### Which of the crystals of space group Imm2 that contain carbon has the formation energy I want?

I look for a formation energy of −0.227 eV/atom, within 0.040 eV/atom, among 13 crystals of space group Imm2 that contain carbon. The calculations are done with PBE in GPAW 26.7.0, one crystal at a time. I start from the mean nearest-neighbour distance of the candidates, which is known from earlier calculations:

| candidate | mean nearest-neighbour distance (Å) |
|---|---|
| WSi2C3 | 1.9163 |
| TaNbWC3 | 2.2097 |
| Si2PbC3 | 1.9502 |
| TaSi2C3 | 1.9399 |
| Li3GeC2 | 1.8952 |
| WMoC2 | 2.1997 |
| Si4GeC5 | 1.9042 |
| Ta4Nb4PC7 | 2.2714 |
| TiTa3NbC5 | 2.2138 |
| Si3Ge2C | 2.0946 |
| HfTa2Nb2C5 | 2.2420 |
| SnGeSiC | 2.0166 |
| Si3GeC2 | 1.9997 |

For crystals of space group Imm2 that contain carbon, I know from earlier results that the formation energy mostly falls as the mean nearest-neighbour distance rises. Where I need a lower formation energy, I pick a candidate whose mean nearest-neighbour distance is larger.

The first candidate is Li3GeC2. It gives 0.299 eV/atom.

Since the value lies above the target, I choose a crystal with a larger mean nearest-neighbour distance. This is Si3Ge2C (2.0946 Å), which gives 0.181 eV/atom.

Too high, then. I move to HfTa2Nb2C5, whose mean nearest-neighbour distance is larger at 2.2420 Å, and get −0.724 eV/atom.

A straight line through the last two results puts the target at a mean nearest-neighbour distance of about 2.1611 Å. Of the crystals left, WMoC2 comes nearest, at 2.1997 Å, and it gives −0.207 eV/atom.

This is near enough to −0.227 eV/atom, and I take this crystal as the one sought.